This section determines, by Tersoff calculations in LAMMPS, the biaxial strain in the (010) plane for which the volume per atom of Si3Ge (Imm2) is 20.81 Å³, within 0.02 Å³. Calculations can be carried out only at the following settings: 0, +0.5, +1 and +1.5 %.

The initial run is made at +1 % and gives 20.95 Å³. At this stage the result was too high. It is known that stretching a crystal usually gives it more volume. Accordingly, the search moved to 0 %, where the calculated value was 20.64 Å³.

A linear estimate from the last two runs places the target near +0.55 %. The closest available setting is +0.5 %, which gives 20.80 Å³. This result lies within the tolerance, and the search ended.